Problem: at which biaxial strain in the (0001) plane does the minimum direct gap of Si4SnC5 (P3m1) reach 2.433 eV, within 0.005 eV? Calculations with LDA in GPAW 26.7.0 answer this. The geometries come from an earlier relaxation with PBEsol. Only the following settings are available for calculation: -0.75, 0, +0.75 and +1.5 %.

Starting at 0 % gives 2.383 eV. Since the value is below the target and one run gives no direction, the next run is at +1.5 %. The result is 2.435 eV. This meets the target 2.433 eV within the tolerance. The search ends, having taken two runs. The interpolated setting for exactly 2.433 eV is about +1.442 %.